Screening crystals of space group P-3m1 that contain iodine by band gap

Among 11 crystals of space group P-3m1 that contain iodine, I looked for one with a band gap of 3.528 eV, within 0.100 eV, calculating the band gap with PBE in VASP for one candidate at a time. As a starting point, here are the mean nearest-neighbour distances of the candidates from earlier calculations.

\begin{tabular}{lr}
\hline
candidate & mean nearest-neighbour distance (Å) \\
\hline
CsKI2 & 3.71 \\
Cs4InTl3I8 & 3.68 \\
MnTl2CoI6 & 2.96 \\
Y3C2I & 2.61 \\
Ag3IBr2 & 2.96 \\
Sr2H3I & 2.68 \\
Na3ICl2 & 2.95 \\
CsTlI2 & 3.69 \\
CsNaI2 & 3.49 \\
K3I2Br & 3.49 \\
CsLiI2 & 3.33 \\
\hline
\end{tabular}

The search was guided by a trend seen in earlier results for crystals of space group P-3m1 that contain iodine, namely that a larger mean nearest-neighbour distance mostly comes with a larger band gap.

1. The first calculation, for Y3C2I, gave 0.340 eV.
2. As the value was too low, I moved to K3I2Br, whose mean nearest-neighbour distance of 3.49 Å is larger. It gave 3.768 eV.
3. Since this exceeds the target, I turned to a crystal with a smaller mean nearest-neighbour distance, namely CsLiI2 (3.33 Å), and obtained 3.500 eV.

The search can stop here, as this crystal matches the target value, 3.528 eV.